Which of 16 crystals that contain zirconium has a density of 3.89 g/cm³ within 0.30 g/cm³? Candidates calculated in turn with PET-MAD-S 1.6 using UPET. Table of candidates with mean atomic mass, known in advance:

| candidate | structure | mean atomic mass (u) |
|---|---|---|
| ZrMoN2 | R-3m | 54 |
| Zr3HfSi2Ge2 | Pm | 82 |
| ZrHf2TiN4 | C2/m | 69 |
| Zr2CS | P6_3/mmc | 57 |
| ZrTaCN | P4/mmm | 75 |
| ZrSiO4 | P6_3mc | 31 |
| Zr3N2 | R-3c | 60 |
| Zr3HfC4 | P4/mmm | 63 |
| ZrMo2N3 | P-6m2 | 54 |
| Zr2Cu | I4/mmm | 82 |
| Zr4HfC2N3 | Cm | 61 |
| Zr2Hf3W3C4 | P3m1 | 110 |
| ZrTiS4 | R-3m | 45 |
| Zr10AlGaSi6 | P-31m | 65 |
| ZrTa2C3 | C2/c | 82 |
| ZrHfRu2N4 | P2/m | 66 |

Earlier results for crystals that contain zirconium show that a higher mean atomic mass mostly goes with a higher density. This guides the choice of candidates here. ZrTaCN first. Result 10.60 g/cm³. Above target, so lower mean atomic mass next: ZrSiO4, mean atomic mass 31 u, gives 2.19 g/cm³. Linear estimate puts the mean atomic mass at about 40 u, so ZrTiS4 (45 u) is next. It gives 4.09 g/cm³. Accepted as the crystal looked for. Total: three runs.